This search looks for the biaxial strain in the (001) plane that brings the strain normal to the plane of TaWN2 (Cm) to 0.7 %, within 0.1 %, using PBEsol in Quantum ESPRESSO. The settings open to us are limited to -1.6, -0.8, +0.8 and +1.6 %.

Run one is at +0.8 % and gives -0.6 %. A crystal that is stretched in a plane usually gets thinner across it. With the current value too low, that points to -1.6 %, which gives 1.2 %. A linear estimate from the last two runs points to about -0.93 %. The closest available setting, -0.8 %, gives 0.6 %. Close enough to 0.7 %, and the search stops here.